Which of 13 crystals that contain tantalum has a bulk modulus of 264.50 GPa, within 6.00 GPa? To find out, the bulk modulus is calculated with PET-MAD-S 1.6 in UPET for one candidate at a time.

For each candidate, the formation energy is already known from earlier calculations, and we list it below.

```
candidate          formation energy (eV/atom)
Ta3V3GaGe (R3)                        -0.2337
TaCu3As2I2 (Cmm2)                     -0.1511
TaVRu2 (P4/mmm)                       -0.3300
TaW2Mo (Pmmm)                         -0.0911
Ta6C2N (P312)                         -0.8193
TaNbVC3 (P-3m1)                       -0.6593
TiTaAl3Ag (Amm2)                      -0.2276
TaNbAs2 (Imm2)                        -0.7084
TaW7 (P-4m2)                           0.0688
Ta4CN2 (I4/mmm)                       -0.9187
TiTaNbC3 (I4mm)                       -0.8604
TaNb4N5 (I4/m)                        -1.1858
Hf4Ta3C7 (C2/m)                       -0.9847
```

The search is guided by a trend seen in earlier results for crystals that contain tantalum, namely that those with a higher formation energy mostly have a lower bulk modulus.

The first candidate is Hf4Ta3C7. Its bulk modulus is 233.83 GPa.

Since the value is too low, we choose TaNb4N5, which has a lower formation energy of -1.1858 eV/atom. The calculation yields 266.15 GPa.

With this value inside the tolerance, the search is complete after two runs, and this crystal is the one sought.